**Matching a target maximum zone-centre phonon frequency without LO shift among crystals that contain zinc**

Among 9 crystals that contain zinc, one with a maximum zone-centre phonon frequency without LO shift of 756 cm⁻¹, within 20 cm⁻¹, was sought. Candidates were calculated one after another with PET-OMat-S+D3(BJ), using UPET.

Values of volume per atom from earlier calculations were available for all candidates and are given below.

| candidate | structure | volume per atom (Å³) |
|---|---|---|
| ZnF2 | rutile | 12.0 |
| Zn5Te3Se2 | I-4m2 | 25.9 |
| ZnBeSe2 | P3m1 | 19.6 |
| Zn3HgS4 | P3m1 | 20.9 |
| ZnGeN2 | P3m1 | 11.7 |
| ZnSnN2 | R3m | 13.7 |
| Zn3HgSe4 | P3m1 | 24.3 |
| Zn3HgTe4 | P3m1 | 29.9 |
| Zn3CdO4 | P-4m2 | 13.1 |

Earlier results for crystals that contain zinc showed that those with a larger volume per atom mostly had a lower maximum zone-centre phonon frequency without LO shift, and this guided the choice of candidates.

The search began with Zn5Te3Se2, which gave 222 cm⁻¹.

A candidate with a smaller volume per atom was needed because the result was too low. ZnGeN2, with 11.7 Å³, gave 755 cm⁻¹.

This was the crystal sought, and the search ended after two runs.